This search looks for the thickness of a film with (11-20) faces that gives BP (wurtzite) a minimum direct gap of 0.9 eV, to within 0.1 eV. Each run is an r2SCAN calculation in the unnamed plane-wave code. The possible settings are 4.7, 6.3, 7.9 and 9.5 Å. Values between them were not calculated.

The first run, at 9.5 Å, gives 2.0 eV. A result that is too high at an extreme setting leaves settings on one side only. The search therefore continued with 6.3 Å. This run gave 1.7 eV.

The target is still further on. The next run is made at 4.7 Å. It gives 0.9 eV. This is close enough to the target. The search took three runs in all.